Search over pressure for a chosen lattice parameter b of NiPdPt2Ge4 (Pm)

The task is to find the pressure at which the lattice parameter b of NiPdPt2Ge4 (Pm) reaches 3.6161 Å, within 0.0020 Å. Calculations with WC in SIESTA answer this. Calculations are available only at 0, 1.5, 3, 4.5 and 6 GPa.

A first calculation at 0 GPa yields 3.6303 Å. A result that is too high calls for a change of setting. The change is chosen because pressure usually shortens the lattice parameters. 3 GPa is taken next. It yields 3.6076 Å. A linear estimate gives about 1.9 GPa. The run is made at 1.5 GPa, as close as the settings allow. The result is 3.6162 Å. The result matches the target of 3.6161 Å within the tolerance. No further run is needed.